Target: a density of 6.162 g/cm³ for Ba2ZrTiO6 (Amm2), within 0.020 g/cm³. The setting varied is biaxial strain in the (100) plane, and the density is calculated with PET-MAD-S 1.6+D3(BJ) using UPET 0.3.1. Only the following settings can be checked: -2, -1, 0, +1 and +2 %.

Starting at 0 % yields 6.085 g/cm³.

So far the value is too low, and stretching a crystal usually lowers its density. On that basis −1 % is next. Outcome: 6.174 g/cm³.

That is within tolerance of the target, so the search stops here.

An exact value of 6.162 g/cm³ would correspond to roughly −0.87 %, interpolated between runs.